# Finding a given isotopically pure lattice thermal conductivity at 300 K among crystals that contain aluminium

The question is which of 12 crystals that contain aluminium has an isotopically pure lattice thermal conductivity at 300 K of 83.1 W/(m K), within 3.0 W/(m K). The isotopically pure lattice thermal conductivity at 300 K is calculated with PET-OMAD-S in UPET 0.3.1, one candidate at a time.

The table below lists the Debye temperature for each candidate, taken from earlier calculations.

| candidate | elastic Debye temperature (K) |
|---|---|
| AlGaB2N4 (R3m) | 910 |
| Al2Ga4Sb3P3 (P3m1) | 295 |
| Al4SbAs3 (I-42m) | 342 |
| Al2InN3 (I-4m2) | 600 |
| Al4SbAsP2 (I-42m) | 386 |
| ScAlInN3 (P3m1) | 676 |
| AlGa2In2As5 (R3m) | 275 |
| GaAlN2 (P-4m2) | 708 |
| AlGa2AsP2 (I-4m2) | 390 |
| ScAl2InN4 (P2/m) | 767 |
| AlIn3Sb4 (P3m1) | 204 |
| Al6Sb2AsP3 (P3m1) | 359 |

Earlier results for crystals that contain aluminium point to a tendency for the isotopically pure lattice thermal conductivity at 300 K to be higher when the Debye temperature is higher, and the search makes use of this.

Starting with GaAlN2, the calculation gives 138.6 W/(m K). Since the result lies above the target, the next candidate should have a lower Debye temperature. The crystal Al4SbAsP2, with 386 K, gives 31.3 W/(m K). A straight line through the last two results puts the target at a Debye temperature of about 541 K. Of the candidates left, Al2InN3 comes nearest, at 600 K, and gives 84.8 W/(m K). The result lies within the allowed deviation from the target, and this crystal ends the search.